# Matching the lattice parameter c of SiGe3O8 (P2/m) to a goal through the share of O replaced by N

Using PET-OMat-S in UPET 0.3.1, we look for the share of O replaced by N that brings the lattice parameter c of SiGe3O8 (P2/m) to 8.895 Å, with a tolerance of 0.003 Å. The available settings are limited to 0, 3.12, 6.25 and 12.5 %.

We start at 0 % and get 8.862 Å.

The value from the first run, made at one end of the range of settings, is too low. The remaining candidates all lie on one side of it. Taking 3.12 % next, we get 8.876 Å.

A straight line through the last two runs reaches the target at about 7.4 %. The nearest setting available is 6.25 %, which gives 8.893 Å.

This lies within the tolerance around the target of 8.895 Å, and the search stops after three runs.